### Pressure and the lattice parameter c of ZrHf3N2 (Amm2)

For ZrHf3N2 (Amm2), the pressure is sought at which the lattice parameter c equals 7.563 Å, with a tolerance of 0.010 Å. The values are obtained from calculations with PET-OMat-S in UPET 0.3.1. Only the settings 0, 5, 10, 15 and 20 GPa are accessible to calculation.

A first calculation is carried out at 0 GPa and returns 7.627 Å. It is known that pressure usually shortens the lattice parameters. As the value at this stage is too high, the search proceeds to 10 GPa, which gives 7.497 Å. A straight line through the last two runs reaches the target at about 4.9 GPa. The nearest available setting is 5 GPa, which gives 7.558 Å. This value lies within the tolerance, and the search concludes.